The question addressed was at which biaxial strain in the (0001) plane the density of Al2O3 (R-3c) attains 3.850 g/cm³, within 0.006 g/cm³. It was answered by PBE calculations performed with VASP 6.6.1. The accessible settings are restricted to -1, -0.5, 0, +0.5 and +1 %, and no runs are possible at any other value.

A first calculation was made at 0 %, yielding 3.868 g/cm³. A value that is too high has been obtained up to this point. Since stretching a crystal usually lowers its density, the setting +0.5 % is selected next, and the result is 3.838 g/cm³. No setting is found that meets the tolerance. The results for the neighbouring settings 0 % and +0.5 % enclose the target of 3.850 g/cm³ without reaching it closely enough. The best result, 3.838 g/cm³, is recorded for +0.5 %. Linear interpolation gives about +0.30 % as the point where the target would be met.